## Finding the strain along [001] under uniaxial stress that gives BaSrHfTiO6 (Pmmm) the density we want

We want the strain along [001] under uniaxial stress at which the density of BaSrHfTiO6 (Pmmm) reaches 6.74 g/cm³, within 0.01 g/cm³, and we find it with MACE-MPA-0 calculations in MACE 0.3.16. The runs are limited to -1.5, -0.75, 0, +0.75 and +1.5 %, and nothing in between.

Our first try is at 0 %, and it comes out at 6.69 g/cm³. Right now we are too low. Here the physics helps: stretching a crystal usually lowers its density. That points us to -1.5 %, which gives 6.74 g/cm³. We now hit 6.74 g/cm³ within the tolerance, which finishes the search after two runs.